The task is to find, among 10 crystals of space group C2/m, a crystal with a transverse speed of sound of 6.0 km/s give or take 0.1 km/s. We work through the candidates one by one, using PET-OMat-S in UPET. Here is the mean atomic mass of each candidate, known before the search begins.

```
candidate   mean atomic mass (u)
Cs3La2LuS6                    87
Al5Co2Pt3                     84
GaSbO4                        43
Fe3Ni2Pt                      80
Al2PtRh                       88
CoNi6                         59
MnPbS2                        82
Ti5C2N3                       31
TaV2WC4                       64
ZrHfCo4Si4                    62
```

Earlier results show that, for crystals of space group C2/m, the transverse speed of sound is mostly lower where the mean atomic mass is higher. This is the rule we use to pick candidates.

The search opens with GaSbO4, whose calculated transverse speed of sound is 3.0 km/s. That is too low, so next we take a crystal with a lower mean atomic mass: Ti5C2N3, whose mean atomic mass is 31 u. It gives 6.0 km/s. With that, this crystal meets the target of 6.0 km/s, and no further candidates need checking.